The target is an electronic permittivity of 5.738 for C (diamond), within 0.008. The setting to vary is the biaxial strain in the (110) plane. Each run uses LDA in Quantum ESPRESSO 7.5. Before these calculations, the structures had been relaxed with r2SCAN. The search is limited to the settings -3, -1.5, 0, +1.5 and +3 %.

First run: at 0 %, the value is 5.793. Too high. A single run cannot show the direction. The next run is at -1.5 %. It yields 5.758. Draw a straight line through the last two points. It meets the target near -2.4 %. At -3 %, the closest setting, we get 5.737. This is close enough. The search is complete after three runs.